**Finding a chosen elastic constant C33 in one of the crystals that contain carbon**

Which of 9 crystals that contain carbon has an elastic constant C33 of 430.2 GPa, within 20.0 GPa? The elastic constant C33 is calculated for one candidate at a time, with PET-OMat-S in UPET. Known formation energies from earlier calculations, listed by candidate:

| candidate | structure | formation energy (eV/atom) |
|---|---|---|
| HfSi5C6 | P3m1 | -0.15 |
| ZrTiCrC | P-6m2 | -0.17 |
| ScCrInC | P-6m2 | -0.28 |
| Si5PbC6 | P3m1 | 0.18 |
| Hf2W2CN3 | P-6m2 | -0.72 |
| Ge3C | R3m | 0.55 |
| HfTaNb2C4 | R3m | -0.70 |
| GePb3C2 | I-4m2 | 1.13 |
| Ta2MoC3 | I4/mmm | -0.39 |

For crystals that contain carbon, earlier results link formation energy and elastic constant C33. A higher formation energy mostly means a lower elastic constant C33. The next candidate is chosen on that basis. Starting candidate: Ta2MoC3, with 590.9 GPa. The result is above the target. HfSi5C6 has a higher formation energy (-0.15 eV/atom) and is tried next. It gives 464.6 GPa. That is too high. Next comes a crystal with a higher formation energy: Si5PbC6, at 0.18 eV/atom. It gives 433.5 GPa. This crystal fits. The search is complete after three runs.